## Searching crystals of three elements for a target band gap

Which of 11 crystals of three elements has a band gap of 1.174 eV, to within 0.100 eV? We calculate the band gap one candidate at a time with LDA in GPAW 26.7.0. Structure relaxation had been done separately, with PBE.

For guidance, the table below gives the known mean atomic mass of each candidate.

| candidate | structure | mean atomic mass (u) |
|---|---|---|
| TaAlO4 | Pbcn | 45.3 |
| MnCuSe2 | P3m1 | 69.1 |
| Si2SnC3 | P3m1 | 35.2 |
| Ga2InAs3 | Cm | 79.8 |
| YScO3 | P2/m | 36.4 |
| Si5GePb2 | Cm | 78.4 |
| LiAgF2 | Pmn2_1 | 38.2 |
| Co4GePb | P-6m2 | 85.9 |
| Li2In3Ag3 | Cm | 85.2 |
| GaInN2 | Pmc2_1 | 53.1 |
| GeSn3O8 | Cmmm | 46.4 |

In earlier results for crystals of three elements, a higher mean atomic mass usually came with a smaller band gap. The search makes use of this.

The search begins with GeSn3O8. Its calculated band gap is 0.465 eV.

We need a higher value, so we choose Si2SnC3 with its lower mean atomic mass of 35.2 u. It gives 1.187 eV.

So this is the crystal that matches the target of 1.174 eV, and the search ends.